The task is to find, among 12 crystals that contain aluminium, a crystal whose transverse speed of sound is 2.19 km/s within 0.08 km/s. I run MACE-MPA-0 in MACE for one candidate after another.

The table below lists the volume per atom of each candidate, taken from earlier calculations.

| candidate | structure | volume per atom (Å³) |
|---|---|---|
| Al2CoNi | Imm2 | 11.813 |
| Hf3Ta2Al3 | P6_3/mcm | 18.666 |
| Al3AsP2 | Cc | 21.496 |
| TiAlRu2 | Heusler | 14.251 |
| Al3CuP2S2 | P-4m2 | 19.863 |
| Al8CoNi4Cu | P2/m | 13.319 |
| Al3B3SbP2N3 | P31m | 12.745 |
| AlInSe2 | P4/mmm | 23.452 |
| AlAgSnTe4 | I-4 | 34.736 |
| AlGa2N3 | Cmc2_1 | 11.359 |
| AlGaSbP | P222_1 | 24.882 |
| AlIn2Sb2P | I-4m2 | 30.574 |

I choose the candidates using a trend from earlier results: among crystals that contain aluminium, the transverse speed of sound is mostly lower where the volume per atom is larger.

My first calculation is for Al8CoNi4Cu, which gives 3.93 km/s.

Too high. The next candidate should have a larger volume per atom, so I pick AlGaSbP (24.882 Å³), which gives 2.83 km/s.

A straight line through the last two results puts the target at a volume per atom of about 31.610 Å³. Of the candidates left, AlIn2Sb2P comes nearest (30.574 Å³), and it gives 2.16 km/s.

So this crystal is the one I wanted, and I stop here.